### Search among crystals of space group I4mm for a given density

Goal: find one of 13 crystals of space group I4mm with a density of 5.977 g/cm³, within 0.100 g/cm³. Candidates are calculated one by one with CHGNet 0.3.0 in the chgnet package.

The mean atomic mass is already known for each candidate:

```
candidate         mean atomic mass (u)
Hf2Ti3CN4                           57
Ca3HfMoO7                           42
LaScCuO4                            44
TaSbO5                              55
WPbO5                               67
Sr3HfTiO7                           50
Sr3FeTeO7                           47
Sr2ZrTi2SnPb2O12                    54
Sr3FeWO7                            51
CeCu2SiGe                           74
Sr3ZrHfO7                           54
LaPtSi3                             84
BaSrTi2O6                           42
```

Among crystals of space group I4mm, a higher mean atomic mass mostly goes with a higher density. Earlier results show this, and the search uses it. First candidate: Ca3HfMoO7. Result: 5.054 g/cm³. This is too low. So a crystal with a higher mean atomic mass is next: Sr3FeWO7, with 51 u. It gives 6.006 g/cm³. Done. Sr3FeWO7 gives 6.006 g/cm³, which meets the target. Total: two runs.